Which of 14 films with (10-10) faces has a surface energy of 1.41 J/m², within 0.06 J/m²? We calculate the surface energy with PET-OMat-S in UPET, one candidate at a time. The following table collects the mean nearest-neighbour distance of each candidate from earlier calculations.

| candidate | crystal structure | film | mean nearest-neighbour distance (Å) |
|---|---|---|---|
| NiPdBi2(10-10) | P-3m1 | 3.7 Å | 2.69 |
| Pd6Si2Ge(10-10) | P-62m | 5.7 Å | 2.41 |
| HfTiN2(10-10) | P-3m1 | 7.9 Å | 2.13 |
| ZnCo(10-10) | NiAs type | 9.0 Å | 2.47 |
| TaC(10-10) | P6_3mc | 11.8 Å | 2.06 |
| ZrS(10-10) | NiAs type | 11.6 Å | 2.59 |
| Ti2CN(10-10) | R-3m | 5.2 Å | 1.96 |
| NbS(10-10) | NiAs type | 11.3 Å | 2.48 |
| Fe2Ni(10-10) | P-3m1 | 10.5 Å | 2.38 |
| MgGeN2(10-10) | R-3m | 3.4 Å | 2.00 |
| NiMoP2(10-10) | P6_3/mmc | 14.5 Å | 2.32 |
| Ir(10-10) | hcp | 9.5 Å | 2.68 |
| ThInNi(10-10) | P-62m | 6.3 Å | 2.78 |
| Co2Rh(10-10) | CdI2 type | 4.5 Å | 2.37 |

Earlier results for films with (10-10) faces show that those with a larger mean nearest-neighbour distance mostly have a lower surface energy. We can use this to guide our choice. Starting with TaC(10-10), we get a surface energy of 1.81 J/m². To bring the value down toward the target, we try HfTiN2(10-10), with a larger mean nearest-neighbour distance of 2.13 Å. The result is 1.54 J/m². The result is above the target. Following the rule of thumb, we move to a larger mean nearest-neighbour distance and choose NiMoP2(10-10) (2.32 Å), which gives 1.45 J/m². This lies within the tolerance, so the search ends with this crystal.